# A wanted band gap among crystals of space group R3m that contain phosphorus

Target: a band gap of 0.24 eV, within 0.04 eV. Candidates: 10 crystals of space group R3m that contain phosphorus. I calculate them one by one with LDA (VWN), in FLEUR. The structures were relaxed beforehand with PBE+D3(BJ). I already have the mean atomic mass for each candidate. It is listed here:

```
candidate  mean atomic mass (u)
LuAgPF                     83.2
LiInPCl                    47.0
ZrTiPTe2                   85.1
Mg2PBr                     39.9
GaBP2                      35.6
SiPbP2                     74.3
AlAuPBr                    83.7
AsP                        52.9
Mg2PI                      51.6
AlAuPI                     95.5
```

Earlier results for crystals of space group R3m that contain phosphorus show that those with a higher mean atomic mass mostly have a smaller band gap. I use this to choose candidates.

1. Starting with AlAuPBr: 0.00 eV.
2. That is below the target. Next is SiPbP2, with a lower mean atomic mass of 74.3 u. Result: 0.00 eV.
3. Too low a result was obtained, and the next candidate, AsP, was picked for its lower mean atomic mass of 52.9 u. Its result is 0.00 eV.
4. Below target. The next choice is Mg2PBr, with a lower mean atomic mass of 39.9 u, giving 0.25 eV.

This crystal fits, which ends the search.